Among 16 crystals of three elements, the aim was a band gap of 0.5 eV to within 0.1 eV. Each candidate was calculated in turn with r2SCAN+rVV10 in the unnamed plane-wave code.

For guidance, the mean atomic mass was already available for every candidate, as listed.

```
candidate   structure  mean atomic mass (u)
SnTeO4           Pnma                    52
Ga3AsN2        Cmc2_1                    52
Pb3SeS2          Immm                   127
W2MoS6           P3m1                    73
MgZn3O4         P-4m2                    36
Mo2Se3S          P3m1                    77
NiCuO2         I4_122                    39
TiMo3Se8        P-6m2                    81
H8C16O3    P2_12_12_1                     9
TiAl2Ir        I4/mmm                    74
Na2MoO4        spinel                    29
ZrVF6           Fm-3m                    32
ScB2N3           Fmm2                    18
MnNi2Sn       Heusler                    73
Be3CdO4         I-42m                    25
BiSbTe3           R3m                   143
```

We relied on a trend seen earlier for crystals of three elements, where those with a higher mean atomic mass mostly had a smaller band gap.

The first candidate was Be3CdO4, with a band gap of 3.6 eV. The value exceeded the target, so we moved to a higher mean atomic mass and took Pb3SeS2 (127 u), which gave 0.6 eV. It met the target of 0.5 eV, so no further crystals were examined.